Which of the crystals that contain fluorine meets a set electronic permittivity

The target was an electronic permittivity of 3.65, within 0.20, among 15 crystals that contain fluorine. Calculations used PBEsol in VASP, one candidate at a time. For reference, the candidates' band gaps from earlier calculations were as follows.

| candidate | band gap (eV) |
|---|---|
| SrCa3F8 (Pm-3m) | 6.99 |
| RbKGeF6 (P3m1) | 6.02 |
| Cs2MgZnF6 (Fm-3m) | 5.38 |
| YF3 (ReO3 type) | 7.32 |
| ZrHfN2F2 (P-4m2) | 3.39 |
| CaClF (P4/nmm) | 5.52 |
| Tl2SiF6 (Fm-3m) | 4.77 |
| LiBiF6 (R-3) | 2.86 |
| Mg2ScSe3F (P-6m2) | 1.50 |
| CdF2 (P3_121) | 2.06 |
| Cs2InAgF6 (Fm-3m) | 1.86 |
| CaSiF6 (Fm-3m) | 7.49 |
| GeF2 (P4_12_12) | 3.86 |
| PbF2 (Pnma) | 4.21 |
| SrMgF4 (P4/nmm) | 5.84 |

Earlier results for crystals that contain fluorine showed that those with a larger band gap mostly had a lower electronic permittivity. This trend guided the choice of candidates.

The first calculation, for Cs2MgZnF6, returned 2.62.

Too low. A smaller band gap was sought, and PbF2, at 4.21 eV, gave 3.72.

With this result inside the tolerance, the crystal was identified and no further candidates were examined. The search used two runs.